The task is to find the strain along [010] under uniaxial stress at which SrSnO3 (Pnma) has a mean nearest-neighbour distance of 2.1746 Å, to within 0.0006 Å. Each run uses PBE in VASP. Runs can only be done at -1, 0, +1 and +2 %. Nothing in between is available.

We start at 0 % and obtain 2.1810 Å.

We know that stretching a crystal usually moves its atoms apart. With the value so far too high, the next setting to try is −1 %. It gives 2.1746 Å.

This meets the tolerance, which ends the search after two runs.